Screening crystals of space group Pmma for a target density of states near the Fermi level

From a set of 9 crystals of space group Pmma, a crystal with a density of states near the Fermi level of 0.136 states/eV per atom is sought, with a tolerance of 0.030 states/eV per atom. The density of states near the Fermi level is computed for one candidate at a time using r2SCAN+rVV10 in VASP. Prior to these calculations, all structures were relaxed with r2SCAN.

The following table lists the candidates and their known mean atomic mass.

| candidate | mean atomic mass (u) |
|---|---|
| IrMo | 144.1 |
| SiC | 20.0 |
| IrW | 188.0 |
| RhW | 143.4 |
| TiPd | 77.1 |
| Pt2SiGe | 122.7 |
| WMoN2 | 77.0 |
| VPt | 123.0 |
| BaCuO2 | 58.2 |

In earlier results for crystals of space group Pmma, those with a higher mean atomic mass have mostly shown a higher density of states near the Fermi level. The search makes use of this relation when selecting candidates. The first calculation is carried out for Pt2SiGe and yields a density of states near the Fermi level of 0.168 states/eV per atom. This is too high, so a crystal with a lower mean atomic mass is chosen next: TiPd, with a mean atomic mass of 77.1 u. It gives 1.045 states/eV per atom. For TiPd, the value departs from the target rather than approaching it. This indicates that other factors besides the mean atomic mass play a role. The search goes on. As the result is too high, a candidate with a lower mean atomic mass is taken next. For SiC (20.0 u), the calculation gives 0.126 states/eV per atom. With this result the search is complete after three runs. The crystal matches 0.136 states/eV per atom within the tolerance.